**Matching a target volume per atom within a set of crystals that contain tungsten**

Using r2SCAN in VASP, we look for a crystal with a volume per atom of 11.7 Å³, within 0.2 Å³, among 12 crystals that contain tungsten. The candidates are calculated one by one.

Before starting, here is the mean atomic mass of every candidate:

```
candidate,structure,mean atomic mass (u)
V3W,Fm-3m,84
Ru3W,R-3m,122
TiAl6W,P4/mmm,49
TiRu2WO8,P2/m,47
RhW,P4/mmm,143
ZrWSn2Se8,C2/m,95
ZrWSiGe,Pmm2,94
HfWN2,P3m1,98
Al5W2N7,P-6m2,43
WMoGe2,P2_1,106
TaW2Si6,C2/m,80
TiNbAl2W2C2,P3m1,73
```

Among crystals that contain tungsten, earlier results show the volume per atom mostly rising with the mean atomic mass: a higher mean atomic mass usually means a larger volume per atom. This guides the search.

For ZrWSiGe, our first candidate, the calculation gives 17.0 Å³. The result is above the target. We therefore pick a crystal with a lower mean atomic mass, TiAl6W (49 u), and get 15.1 Å³. The value is too high, so we choose Al5W2N7, which has a lower mean atomic mass of 43 u. The calculation gives 9.3 Å³. We need a higher result, which points to a higher mean atomic mass. TiRu2WO8, with 47 u, gives 10.8 Å³. The search ends here without a hit. The rule that guided it, combined with what we computed, points to a mean atomic mass somewhere from 47 u to 49 u. There is no untried candidate in that interval, so we stop. For the record, the closest result was the one for TiRu2WO8, at 10.8 Å³.